Strain along [1-100] under uniaxial stress as a handle on the band gap of HfS2 (CdI2 type)

The goal is a band gap of 1.754 eV, within 0.001 eV, for HfS2 (CdI2 type). The setting to adjust is the strain along [1-100] under uniaxial stress, and each run uses HSE06@PBE in GPAW. Structures were not relaxed with the method used here but earlier, with PBE+D3(BJ). The settings that can be run are -2, -1, 0, +1 and +2 %, and nothing in between.

At 0 %, the first run gives 1.749 eV.

Next, to find out which way to move from a value that is too low, we run at +1 %: 1.751 eV.

Next, a linear estimate from the last two runs gives about +2.5 %, so the run is made at +2 %. It gives 1.754 eV.

Since this is within the tolerance, no further runs are needed. In total the search took three runs.